## The density of Al2Cu (I4/mcm) as a function of share of Al replaced by Sn: locating the target

This part of the work searches over share of Al replaced by Sn for Al2Cu (I4/mcm) until its density matches 4.4 g/cm³ to within 0.2 g/cm³, using r2SCAN+SOC calculations in the unnamed code. Only 0, 25, 50, 75 and 100 % are open to us as settings for the runs.

At 100 %, the starting point, the result is 8.0 g/cm³. A value that is too high from the very end of the range narrows things down to one side. Our next run therefore used 75 %, and it returned 7.4 g/cm³. The value moved toward the target but fell short, so the next run is further along, at 50 %, giving 6.7 g/cm³. That step went the right way but not far enough, so we moved on to 0 %. It gives 4.5 g/cm³. With that inside the tolerance, we can stop. The search used four runs altogether.